## The mean nearest-neighbour distance of CsRbO2 (Pmmn) as a function of share of Cs replaced by Na

Calculations with PBE+D3 in SIESTA were used to determine the share of Cs replaced by Na for which CsRbO2 (Pmmn) reaches a mean nearest-neighbour distance of 2.1088 Å, within 0.0030 Å. The available runs are restricted to 0, 16.7, 66.7, 83.3 and 100 %, and intermediate settings were not computed.

A first calculation at 16.7 % yields 2.1815 Å. Since the value is too high and one run cannot tell which way to go, we checked 83.3 % as well and found 2.0999 Å.

Between 16.7 % and 83.3 % the value passes the target, so 66.7 % is chosen next. The result is 2.1067 Å. This lies within the tolerance around the target of 2.1088 Å, so the search ends after three runs. Between the runs, an interpolation places the exact value of 2.1088 Å at roughly 65.3 %.